**Searching chlorine vacancies for a target defect formation energy**

Which of these 11 chlorine vacancies has a defect formation energy of 1.405 eV, within 0.100 eV? I calculate the defect formation energy one candidate at a time, with PBEsol in VASP.

Each candidate's maximum shift of a host atom, taken from earlier calculations, is shown below.

| candidate | crystal structure | defect | max. shift of a host atom (Å) |
|---|---|---|---|
| Li6MgCl8 | Fm-3m | Cl vacancy (6-fold site), cell of 29 atoms | 0.0 |
| NaClO4 | Cmcm | Cl vacancy, cell of 35 atoms | 1.0 |
| Sr2NCl | R-3m | Cl vacancy, +1% biaxial strain in the (0001) plane, cell of 27 atoms | 0.0 |
| KFeCl4 | P2_1/c | Cl vacancy (site 2 of 4), cell of 23 atoms | 1.5 |
| AgCl | rock salt | Cl vacancy, cell of 31 atoms | 0.7 |
| BaCl2 | Pnma | Cl vacancy (3-fold site), cell of 23 atoms | 0.1 |
| MgAg6Cl8 | Fm-3m | Cl vacancy (6-fold site), cell of 29 atoms | 0.9 |
| YH2Cl | P6/mmm | Cl vacancy, cell of 31 atoms | 0.2 |
| La2CCl | R-3m | Cl vacancy, cell of 27 atoms | 0.1 |
| YClO | P4/nmm | Cl vacancy, cell of 23 atoms | 0.1 |
| In2Pd3PCl | R3m | Cl vacancy, cell of 27 atoms | 0.1 |

Previous results for chlorine vacancies link maximum shift of a host atom and defect formation energy. Those with a larger maximum shift of a host atom mostly have a lower defect formation energy, and I choose on that basis.

I begin with the Cl vacancy in NaClO4 and get a defect formation energy of 2.042 eV. That is above the target. Next is the Cl vacancy in KFeCl4, with a larger maximum shift of a host atom of 1.5 Å. Result: 1.308 eV. This is the crystal I was looking for.